# Screening of crystals of space group Pm for a chosen volume per atom

Goal: a volume per atom of 9.67 Å³ (tolerance 0.30 Å³) among 11 crystals of space group Pm. Method: PBEsol in Quantum ESPRESSO, one candidate per run. For every candidate, the mean atomic mass was known beforehand. It is listed below.

\begin{tabular}{lr}
\hline
candidate & mean atomic mass (u) \\
\hline
ZrHf2TiSi4 & 76.05 \\
Li2TeH2O & 26.58 \\
NiPd2RuSi4 & 60.62 \\
CdGeH2O4 & 31.38 \\
Ni3IrSi2Ge2 & 71.22 \\
Ni4SiGe3 & 60.09 \\
Al2InSbN4 & 43.32 \\
Ti4NbRuC3N3 & 38.62 \\
Ca12AsP3N4 & 35.24 \\
NbCrB7C & 23.26 \\
Sc3BN4 & 25.21 \\
\hline
\end{tabular}

Earlier results for crystals of space group Pm show that those with a higher mean atomic mass mostly have a larger volume per atom. I use this to guide the choice.

My first calculation was for CdGeH2O4. It gave 8.89 Å³.

The result is below the target. Next came Ti4NbRuC3N3, with a higher mean atomic mass of 38.62 u, which gave 9.87 Å³.

With this result inside the tolerance, I have found the crystal, after two runs.